I ask which of 10 crystals of the NiAs type has a lattice parameter a of 2.92 Å, within 0.05 Å, and calculate the lattice parameter a one candidate at a time with SevenNet-0 in SevenNet 0.13.0. Below, the candidates are listed with their mean atomic mass, which is already known.

\begin{tabular}{lr}
\hline
candidate & mean atomic mass (u) \\
\hline
CuSn & 91 \\
IrSn & 155 \\
MoC & 54 \\
PtSb & 158 \\
VS & 42 \\
PtTe & 161 \\
ZrS & 62 \\
MnAs & 65 \\
ScTe & 86 \\
WN & 99 \\
\hline
\end{tabular}

In earlier results for crystals of the NiAs type, candidates with a higher mean atomic mass mostly showed a larger lattice parameter a. I choose the next candidate accordingly. For the first candidate, PtTe, the calculation gives 4.27 Å. Since the value is too high, the next candidate should have a lower mean atomic mass. I take MoC (54 u), which yields 2.93 Å. I therefore take this crystal as the one I was looking for, since its result meets the target within the tolerance. In total I made two runs.